### Looking for the strain along [11-20] under uniaxial stress that gives GeSiC2 (P-6m2) the wanted uniaxial stress

Task: tune the strain along [11-20] under uniaxial stress until GeSiC2 (P-6m2) has a uniaxial stress of 2.24 GPa, within 0.40 GPa. All runs are rev-vdW-DF2 in Quantum ESPRESSO 7.5. The available settings are limited to -1, -0.5, +0.5 and +1 %, and the answer must be sought among these.

At +1 % the first run comes out at 4.09 GPa. With the value too high and knowing that more stretching needs more tensile stress, we step over to +0.5 %. That run gives 2.06 GPa. That is within the tolerance, so the search stops here after two runs.